## Biaxial strain in the (0001) plane needed for BaTiO3 (R3m) to reach a target density

Calculations with PBE in VASP 6.6.1 were run to find the biaxial strain in the (0001) plane that brought the density of BaTiO3 (R3m) to 5.56 g/cm³ within 0.03 g/cm³. Only the settings -3, -1.5, 0, +1.5 and +3 % were available for runs.

At 0 %, the initial run yielded 5.72 g/cm³. It was known that stretching a crystal usually lowers its density. As the current value was too high, the search moved to +3 %, which gave 5.42 g/cm³. By linear estimate from the two latest runs, the target lay near +1.6 %. The next run used +1.5 % and gave 5.57 g/cm³. That value lay within the tolerance, and the search was closed.

The runs described above are listed below in the order in which they were carried out.

\begin{tabular}{lr}
\hline
strain (\%) & density (g/cm³) \\
\hline
0 & 5.72 \\
3 & 5.42 \\
1.5 & 5.57 \\
\hline
\end{tabular}